Locating the biaxial strain in the (0001) plane that yields a desired band gap for WMoSe4 (P-6m2)

The aim is a band gap of 1.27 eV (tolerance 0.01 eV) for WMoSe4 (P-6m2), to be reached by varying the biaxial strain in the (0001) plane. Calculations use GLLB-SC in GPAW. These calculations start from structures relaxed with PBE+D3(BJ). No setting other than -1.2, 0, +1.2 and +2.4 % can be sampled.

Starting from +1.2 %, the calculation gives 1.21 eV. This is too low, and one run does not show which direction raises it. A second run at −1.2 % gives 1.27 eV. No further adjustment is required, as this result meets the tolerance.